The goal is the pressure at which GeSn2C (P-4m2) has a density of 6.45 g/cm³, to within 0.02 g/cm³. Runs use PBEsol in the unnamed plane-wave code. Only the settings 0, 2, 4 and 6 GPa are available for runs.

At 0 GPa, the calculation gives 6.18 g/cm³.

Pressure raises the density. With the value so far too low, the search continues at 4 GPa, which yields 6.46 g/cm³. With this result inside the tolerance, the search is complete.